This example searches 14 crystals of three elements for an effective electron mass of 0.355 mₑ, within 0.030 mₑ. Using VASP 6.6.1 with LDA, we calculate the candidates one by one. These calculations start from structures that had been relaxed with PBEsol, not with the method used for the values themselves.

We begin with what is already known. Earlier calculations provide the band gap for every candidate, and these values are collected here.

| candidate | structure | band gap (eV) |
|---|---|---|
| Al3As2P | P3m1 | 1.27 |
| ZnCd3Te4 | P3m1 | 0.58 |
| Ba2Hf7Se16 | R-3 | 1.00 |
| InOF | R-3m | 1.38 |
| Cd4SnS6 | Cc | 0.95 |
| Ba3Sn2O7 | I4/mmm | 1.84 |
| MgZnSe2 | P3m1 | 1.48 |
| Zn3TeO6 | R3 | 1.20 |
| K4Br3Cl | Im-3m | 3.92 |
| ScAlO3 | cubic perovskite | 1.39 |
| ZrHf3S8 | I-42m | 0.88 |
| LiNbCl6 | R-3 | 1.96 |
| ZrGeO4 | P4/nbm | 3.52 |
| Cu4SO | P-43m | 1.17 |

Earlier results for crystals of three elements show that those with a larger band gap mostly have a larger effective electron mass, and this guides the choice of candidates. Our first choice is MgZnSe2, and its effective electron mass turns out to be 0.121 mₑ. That is too low, so the next candidate should have a larger band gap: LiNbCl6, at 1.96 eV. It gives 1.385 mₑ. Too high. Ba3Sn2O7, with a smaller band gap of 1.84 eV, comes next. It yields 0.349 mₑ. This matches the target within the tolerance, so this crystal is the one we were looking for.